Among 17 films with (100) faces, we seek one whose ionisation energy equals 4.5 eV within 0.1 eV, evaluating the candidates one after another with PBEsol in VASP.

The band gap of each candidate is known from earlier calculations and is listed in the following table.

| candidate | crystal structure | film | band gap (eV) |
|---|---|---|---|
| YPO4(100) | – | 10 Å, O at the surface | 5.0 |
| Al2GaP3(100) | Imm2 | 5.8 Å | 0.4 |
| Sr2Zn2AsPF2(100) | – | 8 Å, P at the surface | 1.2 |
| MgGeN2(100) | Pna2_1 | 13.7 Å | 1.4 |
| Cu2IN(100) | C2 | 4.7 Å | 0.4 |
| LaBiSe2O(100) | P4/nmm | 8.2 Å | 0.7 |
| MgZn2O3(100) | C2 | 14.5 Å | 1.6 |
| Si4C(100) | I-4m2 | 3.5 Å | 0.2 |
| AlPO4(100) | I-4 | 5.1 Å | 5.7 |
| Cd3TeSeS(100) | Imm2 | 8.7 Å | 1.2 |
| Al2GaAs2P(100) | Imm2 | 5.9 Å | 0.2 |
| Cd2Hg3Te4Se(100) | Imm2 | 6.8 Å | 1.0 |
| CuBiS2(100) | Pnma | 12.3 Å | 0.3 |
| TiGeO4(100) | I-4m2 | 5.6 Å | 2.3 |
| BaSeS3(100) | P2_1/m | 16.3 Å | 1.1 |
| AlIn2N3(100) | Cmc2_1 | 10.2 Å | 0.9 |
| RbO(100) | Immm | 6.2 Å | 0.8 |

Previous results for films with (100) faces suggest that their ionisation energy mostly rises with the band gap, being higher where the band gap is larger. This relation guided which candidates were tried.

We begin with AlPO4(100), which gives 8.4 eV.

The value exceeds the target, so the next candidate has a smaller band gap. This is MgGeN2(100), with 1.4 eV, and it gives 4.9 eV.

A straight line through the last two results puts the target at a band gap of about 0.9 eV. Of the remaining candidates, AlIn2N3(100) comes closest (0.9 eV), and it gives 5.3 eV.

Against the rule of thumb, the step to AlIn2N3(100) moved the result away from the target. The band gap is therefore not all that matters, and we carry on. Since the result lies above the target, we turn to a crystal with a smaller band gap, namely Si4C(100) (0.2 eV), which yields 4.6 eV.

Its value matches the target of 4.5 eV within the tolerance, so this crystal is the one the search was looking for.